We determine the biaxial strain in the (0001) plane at which the volume per atom of CrAgTeSe (R3m) reaches 22.66 Å³ to within 0.08 Å³, using LDA calculations performed with CP2K 2026.2. The set of settings at which runs were possible comprises -1.5, 0, +1.5 and +3 % and no others.

The search starts at 0 % and returns 21.99 Å³. The current value is too low. As stretching a crystal usually gives it more volume, the appropriate next setting is +3 %, for which the calculation returned 22.82 Å³.

Since the target is bracketed by the runs at 0 % and +3 %, an intermediate setting, +1.5 %, is chosen. It yields 22.40 Å³. The search concludes without a suitable setting. Between the neighbouring settings +1.5 % and +3 % the result passes through the target of 22.66 Å³, yet neither value is within the tolerance. Of the two, +3 % comes closest, with 22.82 Å³, and a linear estimate places the target at roughly +2.4 %.